Which of these 12 films with (11-20) faces reaches a surface energy of 3.4 J/m², to within 0.1 J/m²? To find out, we run PET-OMAD-S calculations in UPET, one crystal after another.

Here is the mean nearest-neighbour distance for each candidate, as found in earlier calculations.

| candidate | crystal structure | film | mean nearest-neighbour distance (Å) |
|---|---|---|---|
| ScTlSe2(11-20) | R-3m | 5.8 Å | 2.731 |
| TiBeB(11-20) | P-6m2 | 8.2 Å | 2.001 |
| ZnIn4P4S(11-20) | R3m | 8.2 Å | 2.447 |
| Al4Bi2SbP(11-20) | P3m1 | 10.8 Å | 2.563 |
| MoN(11-20) | WC type | 8.6 Å | 2.096 |
| ZrTiN2(11-20) | R-3m | 4.7 Å | 2.102 |
| SiGe2Pb(11-20) | P3m1 | 6.3 Å | 2.498 |
| Ti4Al2CN(11-20) | P-3m1 | 4.5 Å | 2.176 |
| Re3N(11-20) | P-6m2 | 4.2 Å | 2.132 |
| GeSn2Te2Se(11-20) | P3m1 | 6.4 Å | 2.738 |
| NbMo2CN2(11-20) | P3m1 | 4.4 Å | 2.054 |
| SnPb4TeS4(11-20) | R3m | 4.2 Å | 2.709 |

Previous results for films with (11-20) faces show surface energy mostly decreasing as mean nearest-neighbour distance increases, so the candidates are chosen with that in mind.

The first candidate is ZrTiN2(11-20), and its surface energy comes out at 2.9 J/m².

The result is below the target. Next is TiBeB(11-20), whose mean nearest-neighbour distance is smaller at 2.001 Å, and it comes out at 3.5 J/m².

The result lies within the tolerance, which makes this crystal the answer.